Using CP2K 2026.2 and PBE, we search for the strain along [100] under uniaxial stress at which CrW2CN2 (Amm2) reaches a uniaxial stress of 8.2 GPa within 0.8 GPa. Calculations are available only at the following settings: -1, -0.5, +0.5 and +1 %.

The first run, at +0.5 %, gives 4.2 GPa. Physics tells us that more stretching needs more tensile stress. With the current value too low, the search moves to +1 %, which gives 8.2 GPa. We have reached the target of 8.2 GPa within the tolerance, so we stop.